Which of these 11 crystals of four elements has a mean nearest-neighbour distance of 2.4508 Å, to within 0.0500 Å? We find out by calculating candidates one after another with vdW-DF-C09 in SIESTA 5.4.2.

Here is the known mean atomic mass for every candidate.

```
candidate          mean atomic mass (u)
WSnTeS3 (P2_1/m)                   87.7
Sr2HfTiO6 (C2/m)                   49.8
BiSbTe2Se (R3m)                   133.0
MgCdH4O4 (C2/m)                    20.5
VInSi2O8 (I-4m2)                   29.2
Al3Ga3P2N4 (Cm)                    34.0
Ca3NbVO8 (Cm)                      30.2
TaNb2PO10 (Pm)                     39.8
ZrHf2SnTe8 (P2/m)                 132.3
AlSbAsP (R3m)                      63.7
BaNa2SiS4 (I-42m)                  42.5
```

Among crystals of four elements, those with a higher mean atomic mass mostly have a larger mean nearest-neighbour distance as well, judging by earlier results. That shapes which candidate we try.

1. For the first candidate, BiSbTe2Se, the mean nearest-neighbour distance is 3.0397 Å.
2. That is too high, so we move to a crystal with a lower mean atomic mass: WSnTeS3, at 87.7 u. It gives 2.5067 Å.
3. Above target, so on to Sr2HfTiO6, where the mean atomic mass is lower (49.8 u). It gives 2.0872 Å.
4. That is too low, so we move to a crystal with a higher mean atomic mass: AlSbAsP, at 63.7 u. It gives 2.4021 Å.

This is the crystal we were looking for, so the search stops after four runs.